Biaxial strain in the (0001) plane needed to reach a target density in ZnCdSe2 (P3m1)

The task is to find the biaxial strain in the (0001) plane at which ZnCdSe2 (P3m1) has a density of 5.143 g/cm³, to within 0.010 g/cm³. The calculations use PBE in VASP 6.6.1. Calculations are available only at the following settings: 0, +1.2, +2.4 and +3.6 %.

At 0 %, the starting point, the result is 5.228 g/cm³. Because stretching a crystal usually lowers its density, a result that is too high tells us which side to search on. The next run uses +1.2 % and gives 5.147 g/cm³. Since this lies within the tolerance, the search is finished.